The question is which of 9 crystals of space group R3m has a mean nearest-neighbour distance of 2.591 Å, within 0.020 Å. The mean nearest-neighbour distance is calculated for one candidate at a time with PBEsol in Quantum ESPRESSO 7.5.

For all candidates the mean atomic mass is known in advance:

| candidate | mean atomic mass (u) |
|---|---|
| Zr3N2 | 60.3 |
| Sc2AlIn2N5 | 41.7 |
| Si2GeN4 | 26.4 |
| Zn3Hg2TeS4 | 85.3 |
| ZnHg4Te4Se | 145.7 |
| HfTaVC2 | 86.9 |
| Ti2InN | 56.1 |
| TaVCN | 64.5 |
| Ga2In5SbAs6 | 91.8 |

The choice is guided by earlier results for crystals of space group R3m. In these, crystals with a higher mean atomic mass mostly also have a larger mean nearest-neighbour distance.

The first candidate is Ti2InN, and its mean nearest-neighbour distance comes out as 2.295 Å. Too low, so I pick Ga2In5SbAs6, whose mean atomic mass is higher at 91.8 u. Its result is 2.579 Å. This is the crystal that was looked for, so the search ends here.